Using tblite and GFN1-xTB, we sought the biaxial strain in the (001) plane at which the mean nearest-neighbour distance of Si2GeSn (P-4m2) comes to 2.487 Å, with a tolerance of 0.001 Å. We can run at -1.2, 0, +1.2 and +2.4 % and at no other setting.

The first run, at 0 %, gives 2.496 Å. So far the result is too high, and stretching a crystal usually moves its atoms apart. The search therefore moves to −1.2 %, with 2.487 Å. The target, 2.487 Å, is met within tolerance, and the search ends.